The aim is to find, among 12 crystals that contain platinum, one with a mean nearest-neighbour distance of 2.37 Å, within 0.02 Å. Candidates are calculated one by one with r2SCAN in GPAW.

The following table gives the known mean atomic mass of every candidate.

| candidate | structure | mean atomic mass (u) |
|---|---|---|
| CoPt3Si4 | Pm | 95 |
| GaPt | P2_13 | 132 |
| CuPt | WC type | 129 |
| NiPdPtSi6 | Imm2 | 59 |
| PtGe2 | I4/mmm | 113 |
| AuPt | CsCl type | 196 |
| Fe6NiPt | P-6m2 | 74 |
| CdPt | P4/mmm | 154 |
| AlNiAgPt | Pmmm | 97 |
| PdPt3SiGe3 | Pm | 117 |
| V3Pt | Cu3Au type | 87 |
| Li2Pt | P6/mmm | 70 |

Earlier results for crystals that contain platinum show that those with a higher mean atomic mass mostly have a larger mean nearest-neighbour distance. This guides the choice.

The search starts with V3Pt, which gives 2.70 Å.

The value is above the target, so Li2Pt comes next. Its mean atomic mass, 70 u, is lower, and its result is 2.50 Å.

A straight line through the last two results puts the target at a mean atomic mass of about 59 u. Of the remaining candidates, NiPdPtSi6 comes nearest, with 59 u. It gives 2.38 Å.

It matches the target of 2.37 Å. Search complete after three runs.